# Locating the biaxial strain in the (0001) plane at which Sb2TeSeS (R3m) attains a given maximum zone-centre phonon frequency without LO shift

The aim was to find the biaxial strain in the (0001) plane for which Sb2TeSeS (R3m) has a maximum zone-centre phonon frequency without LO shift of 234 cm⁻¹, to a tolerance of 1 cm⁻¹. Calculations were carried out with PBE+D3(BJ) in VASP. Runs are available at -0.75, 0, +0.75 and +1.5 % and at no other settings.

The search started at 0 %, where the value obtained was 230 cm⁻¹. The result lies below the target. To establish the trend, a second point was calculated at -0.75 %, giving 234 cm⁻¹. With this value inside the tolerance, the search was concluded.